### Setting the pressure for a target volume per atom in Ca2SbPO6 (Fm-3m)

The task is to find the pressure at which Ca2SbPO6 (Fm-3m) has a volume per atom of 11.797 Å³, within 0.040 Å³. Calculations with PBE, run in CP2K, provide the answer. The available runs cover 0, 4, 8 and 12 GPa and nothing in between.

Starting from 4 GPa, the calculation gives 12.071 Å³.
The value so far is too high. Since pressure lowers the volume per atom, the next setting to try is 8 GPa, which gives 11.797 Å³.
This lies close enough to the target to end the search.